Which of the crystals of space group I-42m has the wanted formation energy

Calculations with WC in SIESTA, one candidate at a time, should find which of 16 crystals of space group I-42m has a formation energy of -2.640 eV/atom within 0.100 eV/atom.

The following table collects the mean nearest-neighbour distance of the candidates, as earlier calculations give it.

```
candidate   mean nearest-neighbour distance (Å)
In2HgTe4                                 2.8342
LiScRu2O6                                1.9961
Cu2HgSiTe4                               2.6017
Cu2HgGeTe4                               2.6109
Cu2HgSnS4                                2.3491
SrCaZr2O6                                2.1715
KScRu2O6                                 2.0347
BeHg3O4                                  1.8840
Au2HgSiSe4                               2.4438
SrZr2PbO6                                2.1975
MnCu2SnS4                                2.3214
Cu2HgSnSe4                               2.4757
NaScRu2O6                                2.0113
Mg3BeO4                                  1.8099
Hf2TiNbO8                                1.9779
Cu2HgGeS4                                2.3164
```

Among crystals of space group I-42m, a larger mean nearest-neighbour distance mostly goes with a higher formation energy, as earlier results show. The search uses this to choose its candidates.

1. The first candidate, In2HgTe4, gives -0.272 eV/atom.
2. A smaller mean nearest-neighbour distance should bring the value down, so we try Cu2HgGeS4 (2.3164 Å) and find -0.354 eV/atom.
3. Since the value is too high, we choose Mg3BeO4, with a smaller mean nearest-neighbour distance of 1.8099 Å. The calculation gives -2.653 eV/atom.

This crystal is therefore the one the search looks for.